Reaching a wanted mean nearest-neighbour distance in W7Mo (C2/m): a scan of the biaxial strain in the (001) plane

At which biaxial strain in the (001) plane does the mean nearest-neighbour distance of W7Mo (C2/m) come to 2.7253 Å, within 0.0009 Å? This is answered with calculations using EAM in LAMMPS 22 Jul 2025. At settings other than 0, +0.5, +1 and +1.5 %, no runs could be done.

At 0 %, the first calculation gives 2.7373 Å. With the first run at the limit of the range and its value too high, only the settings on the far side were left to try. +1 % came next and gave 2.7254 Å. The difference from the target is within the tolerance, and the search was complete after two runs.